Finding the biaxial strain in the (100) plane that gives ZrTi2Pb3O9 (Pmm2) a chosen in-plane stress

At which biaxial strain in the (100) plane does the in-plane stress of ZrTi2Pb3O9 (Pmm2) reach -2.113 GPa, within 0.400 GPa? We answer this with PBEsol calculations in VASP 6.6.1. We can run the calculation only at -2, -1, +1 and +2 %.

The search opens with a run at -2 %. It yields -4.264 GPa. The value so far is too low. Since more stretching needs more tensile stress, the next run moves to -1 %, which gives -1.958 GPa. With -1.958 GPa at -1 %, we reach the target. The search takes two runs in all. The runs, interpolated, give -2.113 GPa exactly at about -1.07 %.